At which biaxial strain in the (001) plane does the volume per atom of Si5Sn (Imm2) come to 21.4 Å³, within 0.1 Å³? The question is addressed by calculations with PET-OMAD-S, carried out in UPET. Calculations are available only at -3, -2, -1 and 0 %, so the question can be answered only for these settings.

The search begins at 0 %, where the result is 22.0 Å³. It is known that stretching a crystal usually gives it more volume. With the current value too high, the search therefore continues at −2 %, where the result is 21.6 Å³. From a straight line through the latest two points, the target is expected at about −3.0 %. The next run therefore uses −3 %, the closest available setting, and yields 21.3 Å³. Since the target of 21.4 Å³ is met within the tolerance, the search stops here.